We want to find the biaxial strain in the (110) plane at which SnO2 (rutile) has an in-plane stress of -6.8 GPa, give or take 1.0 GPa. The runs use PET-MAD-S 1.6 in UPET 0.3.1. The set of settings that can be run is fixed to -2.4, -1.2, +1.2 and +2.4 %.

At -2.4 %, the first calculation comes out at -14.8 GPa. Running +1.2 % next gives 5.9 GPa. This setting was chosen because the value was too low and more stretching needs more tensile stress. The last two results, joined by a straight line, point to about -1.0 %. Running at the nearest available setting, -1.2 %, gives -6.9 GPa. Since the value is within the tolerance, the workflow stops at this point.